Which biaxial strain in the (001) plane gives AlInO3 (Cm) the right volume per atom

We want to find the biaxial strain in the (001) plane at which AlInO3 (Cm) has a volume per atom of 10.984 Å³, give or take 0.020 Å³. To get there, we run PBEsol in GPAW. The runs are limited to -3, -2, -1 and 0 %, with nothing in between.

First try: -2 %, which gives 10.813 Å³. The value so far is too low, and we know that stretching a crystal usually gives it more volume. That points us to -1 %, which gives 10.978 Å³. That lands inside the tolerance around the target of 10.984 Å³, so we stop.